We want the biaxial strain in the (001) plane at which La3NbO7 (Cmcm) has a band gap of 2.73 eV, give or take 0.01 eV. To find it we run PBEsol calculations with Quantum ESPRESSO. We're limited here, because the only settings available for a run are -3.6, -2.4, -1.2 and 0 %.

We start at 0 %, which gives 2.89 eV. The first run lay at the limit of the available settings, and its value is too high. Of the settings left, -1.2 % is taken next. The result is 2.82 eV. Following a straight line through the last two results lands us near -2.7 %. Running at the closest setting, -2.4 %, we get 2.73 eV. That is within the tolerance of the target, so the search stops here.

The following table lists each of these runs, from the first one to the last.

<table>
<tr><th>strain (%)</th><th>band gap (eV)</th></tr>
<tr><td>0</td><td>2.89</td></tr>
<tr><td>-1.2</td><td>2.82</td></tr>
<tr><td>-2.4</td><td>2.73</td></tr>
</table>